Here the question was which of 10 crystals with the spinel structure reaches a lattice parameter a of 8.6563 Å, to within 0.0800 Å. The candidates were done one after another with SevenNet-l3i5 in SevenNet 0.13.0.

What we did know from the start is the mean atomic mass of each crystal:

```
candidate,mean atomic mass (u)
Cr2GeO4,34
ZnAl2O4,26
Mg2PbO4,46
Mg2SnO4,33
FeNi2S4,43
Cr2FeS4,41
Li2ZnCl4,32
LiCu2F4,30
Cr2CuSe4,69
Mg2GeO4,26
```

Earlier results for crystals with the spinel structure show that those with a higher mean atomic mass mostly have a larger lattice parameter a. That gives a sensible way to choose which candidate to try.

Starting with FeNi2S4, the calculated lattice parameter a is 9.3771 Å. This is more than the target, which points toward a lower mean atomic mass. Li2ZnCl4, with 32 u, gives 10.4505 Å. Against expectation, the result for Li2ZnCl4 is further from the target. The mean atomic mass is evidently not the whole story, so the search continues. As the result lay above the target, ZnAl2O4 was taken next for its lower mean atomic mass of 26 u, and it gave 8.1772 Å. This is less than the target, which points toward a higher mean atomic mass. LiCu2F4, with 30 u, gives 8.7084 Å. That is close enough to 8.6563 Å, so the search stops with this crystal.